### Search for the biaxial strain in the (0001) plane that sets the minimum direct gap of LaYH6O6 (P-6)

Using HSE06@PBE in GPAW 26.7.0, runs at several settings of the biaxial strain in the (0001) plane are made until the minimum direct gap of LaYH6O6 (P-6) lies within 0.01 eV of 5.54 eV. Structural relaxation was done separately, with r2SCAN, before these calculations. The available settings are limited to -2.4, -1.2, 0, +1.2 and +2.4 %.

At -2.4 %, the first run yields 5.57 eV. Settings on only one side remain after the first run, at an extreme setting, returned a value that is too high. Running -1.2 % next gives 5.53 eV. The target is reached at -1.2 %, where the value is 5.53 eV. In total, two runs were made. Exactly 5.54 eV would require about -1.50 %, as interpolation between the runs shows.